**Search for a target formation energy among crystals that contain chromium**

We looked for a formation energy of −1.5767 eV/atom, within 0.0700 eV/atom, among 13 crystals that contain chromium. One candidate at a time was calculated with PBEsol in VASP.

For all candidates, the mean atomic mass is known in advance, as listed below.

| candidate | structure | mean atomic mass (u) |
|---|---|---|
| Zr4NbCrN6 | P-3m1 | 49.5 |
| Cr4FeNiS8 | F-43m | 41.4 |
| NbCrN2 | Pmm2 | 43.2 |
| Ti5Cr2N7 | C2/m | 31.5 |
| Cr2CuTe2S2 | Cm | 69.6 |
| Cr5Fe | Cmmm | 52.6 |
| Cr6SiSnB | P-6 | 52.2 |
| Cr2In | I4/mmm | 72.9 |
| CrSb2 | Pnnm | 98.5 |
| CrWSi4 | C2/m | 58.0 |
| CrW3MoN5 | P3m1 | 77.0 |
| CrGa4 | Immm | 66.2 |
| MgCrN2 | P6_3/mmc | 26.1 |

Earlier results for crystals that contain chromium show that those with a higher mean atomic mass mostly have a higher formation energy. This trend guides the choice of candidates.

We started with CrSb2, which gave 0.1046 eV/atom. The last result exceeded the target. We therefore moved to a lower mean atomic mass and calculated NbCrN2 (43.2 u), obtaining −0.9597 eV/atom. Since the value was above the target, we chose a crystal with a lower mean atomic mass. The choice was Ti5Cr2N7, at 31.5 u, which gave −1.5536 eV/atom. The search ended with Ti5Cr2N7, which gave −1.5536 eV/atom and met the target of −1.5767 eV/atom.